### Picking one of the crystals that contain oxygen by its band gap

There are 13 crystals that contain oxygen to choose from. The target is a band gap of 2.395 eV, with a tolerance of 0.200 eV. The candidates are calculated one after another with RPBE in GPAW. A relaxation with PBEsol was done first. The calculations here use the resulting structures.

The following table gives the mean atomic mass of each candidate, which is already known.

```
candidate             mean atomic mass (u)
Zr3Hf3O2 (P321)                        105
Al3GaO6 (R3)                            25
BaCaZr2O6 (Amm2)                        46
ZnSnO3 (R32)                            46
Ga4GeO8 (C2/m)                          37
Zr3O (P6_322)                           72
Ge2N2O (Cmc2_1)                         38
HfGeO4 (Cmmm)                           53
Ba2CaTi4PbO12 (I4mm)                    45
SnO2 (P3_121)                           50
ScGa2InO6 (Cm)                          40
In2GeSnO7 (Cm)                          48
SiO2 (Pna2_1)                           20
```

The choice of candidate follows earlier results. For crystals that contain oxygen, the band gap mostly falls as the mean atomic mass rises.

The first crystal to be calculated is Zr3Hf3O2. It gives 0.000 eV.

Since the value is too low, the search moves to a lower mean atomic mass. The next candidate is Zr3O, with 72 u. It gives 0.000 eV.

This result is too low. So the next candidate should have a lower mean atomic mass. I chose ScGa2InO6, with a mean atomic mass of 40 u. It gives 2.510 eV.

The result lies within the tolerance. This crystal is the answer, found after three runs.